**Finding the biaxial strain in the (0001) plane at which ZnO (wurtzite) reaches a target Poisson's ratio**

The task is to find the biaxial strain in the (0001) plane at which ZnO (wurtzite) has a Poisson's ratio of 0.3755, to within 0.0007. Calculations with PBEsol, performed in Quantum ESPRESSO, provide the answer. The setup permits calculations at -1, -0.5, 0, +0.5 and +1 %, and no other values can be chosen.

We begin at −1 % and obtain 0.3837. An initial value above the target, obtained at the limit of the range, left settings on only one side to try. Next was 0 %: 0.3769. The value moved toward the target without reaching it. Continuing in the same direction, +1 % gives 0.3694. The target is bracketed by the runs at 0 % and +1 %. A run at +0.5 %, which lies between them, gives 0.3732. Since 0 % and +0.5 % are neighbouring settings whose results bracket the target of 0.3755, and neither result is within the tolerance, no available setting satisfies the condition. The nearest result is 0.3769, obtained with 0 %. By linear interpolation the target corresponds to about +0.19 %.